The aim is to establish, by r2SCAN calculations in the unnamed plane-wave code, the pressure at which the volume per atom of ZnSnO3 (R32) equals 11.081 Å³ to within 0.020 Å³. Runs are limited to 0, 2.5, 5 and 7.5 GPa, and no intermediate settings are available.

We began at 0 GPa, which gives 11.369 Å³.
The value so far is too high. Since pressure lowers the volume per atom, the next setting is 2.5 GPa, on the side this indicates. It gives 11.216 Å³.
A straight line through the last two runs suggests 4.7 GPa. The nearest setting that can be used is 5 GPa, giving 11.073 Å³.
The result is within tolerance of the target of 11.081 Å³, and the search closes here.

The table below lists each run in turn, from first to last.

| pressure (GPa) | volume per atom (Å³) |
|---|---|
| 0 | 11.369 |
| 2.5 | 11.216 |
| 5 | 11.073 |